**The strain along [100] under uniaxial stress required for a target volume per atom in Ni2Pd2SiGe3 (Pm)**

To locate the strain along [100] under uniaxial stress that brings the volume per atom of Ni2Pd2SiGe3 (Pm) to 14.483 Å³ (tolerance 0.007 Å³), we carried out a series of r2SCAN calculations with the unnamed code. Calculations are available only at the following settings: -1.5, 0, +1.5 and +3 %.

At 0 %, the calculation gives 14.418 Å³.
Because stretching a crystal usually gives it more volume, a value that is too low indicates on which side the target lies. The next run was therefore made at +1.5 % and yielded 14.481 Å³.
With the target of 14.483 Å³ reproduced within the tolerance, the search is complete.